Of 9 crystals of space group R3m, we looked for one with a mean nearest-neighbour distance of 2.426 Å to within 0.006 Å, calculating the mean nearest-neighbour distance with Stillinger-Weber in LAMMPS 22 Jul 2025 for one candidate at a time.

The table gives the mean atomic mass of each candidate, known in advance.

```
candidate	mean atomic mass (u)
CdHg3Se4	128.76
Zn5TeSe2S2	67.66
Zn7Se2S5	55.42
Cd5TeSeS3	86.48
ZnCd7Te4S4	93.18
Zn5Te3Se2	86.76
Hg7Se2S5	123.03
Cd7Se2S5	78.94
Cd5TeS4	81.79
```

The choice was guided by earlier results for crystals of space group R3m: a higher mean atomic mass mostly went with a larger mean nearest-neighbour distance.

For the first candidate, Hg7Se2S5, the mean nearest-neighbour distance came out as 2.551 Å. The result was above the target, so Zn5Te3Se2 came next, at a lower mean atomic mass of 86.76 u. It gave 2.532 Å. Too high: the next choice was Zn7Se2S5, whose mean atomic mass was lower at 55.42 u. The result was 2.360 Å. A straight line through the last two results put the target at a mean atomic mass of about 67.45 u. Of those left, Zn5TeSe2S2 came nearest, at 67.66 u, and gave 2.423 Å. It met the target of 2.426 Å, so no further crystals were examined.